**Picking a crystal from crystals of space group P4/mmm that contain oxygen by its band gap**

Which of 12 crystals of space group P4/mmm that contain oxygen had a band gap of 2.98 eV, within 0.10 eV? To find out, we calculated the band gap of one candidate at a time, using LDA in CP2K 2026.2. We did not relax the structures in this step. They had already been relaxed with r2SCAN.

For every candidate, the mean atomic mass was known in advance. It is given in the table below.

```
candidate   mean atomic mass (u)
La2YAl3O9                  39.44
LaYAl2O6                   37.78
La2YSc3O9                  43.04
LaScAl2O6                  33.38
La3Ti2AlO9                 45.56
La2YTi3O9                  43.62
NaLaTi2O6                  35.36
LaAl2BiO6                  49.78
LaYSc2O6                   41.37
La2NiSnO6                  55.12
LaYIn2O6                   55.35
KLaSn2O6                   51.14
```

We used a trend seen in earlier results for crystals of space group P4/mmm that contain oxygen: those with a higher mean atomic mass mostly had a smaller band gap. This guided which candidate we picked.

As the first candidate we took La2YSc3O9. The result was 2.48 eV. The result was below the target. We therefore picked La2YAl3O9, with a lower mean atomic mass of 39.44 u, and got 3.01 eV. Since this matched the target of 2.98 eV closely enough, we had found the crystal we wanted.